For CsGeI3 (R3m), the biaxial strain in the (11-20) plane is sought at which the band gap comes to 0.800 eV (within 0.006 eV). The runs use optB86b-vdW in VASP. Before these calculations, each structure was relaxed with PBEsol. The accessible settings are limited to -1, -0.5, 0, +0.5 and +1 %.

First run: 0 %, giving 0.773 eV. The value is below the target, but one run cannot show the direction. At +1 % the result is 0.828 eV. A linear estimate from the last two runs gives about +0.49 %. The next run uses the nearest setting, +0.5 %, and gives 0.800 eV. This matches the target of 0.800 eV within the tolerance, so the search ends after three runs.